## Setting the band gap of AlInAsP (Pmm2) by variation of biaxial strain in the (001) plane

Calculations (G0W0@PBE, VASP) are used to find at which biaxial strain in the (001) plane the band gap of AlInAsP (Pmm2) equals 1.43 eV, to within 0.01 eV. The calculations used structures previously relaxed with PBE. Calculations can be carried out at -1.2, 0, +1.2 and +2.4 % and at no other settings.

Run 1, at 0 %: 1.50 eV. The value is above the target. A second run at +1.2 % is made to find the direction and gives 1.45 eV. Not far enough yet. The next run is at +2.4 %: 1.40 eV. The search ends without a match. +1.2 % and +2.4 % are adjacent settings whose results bracket the target of 1.43 eV, yet both fall outside the tolerance. +1.2 % comes closest, at 1.45 eV. Linear interpolation between them gives about +1.7 % for the target.